Our task is to find the biaxial strain in the (0001) plane at which Li2Sn2C3 (R3m) has a mean nearest-neighbour distance of 2.165 Å, within 0.001 Å. We shall do this by running PBEsol calculations in VASP. Runs are possible at -0.8, 0, +0.8 and +1.6 %, and at no other settings in between or beyond these.

We begin at 0 %, which gives 2.160 Å. At the moment the value is too low. It helps to recall that stretching a crystal usually moves its atoms apart. Following this, we choose +1.6 %, and the result is 2.165 Å. That is close enough to the target of 2.165 Å, and we can stop.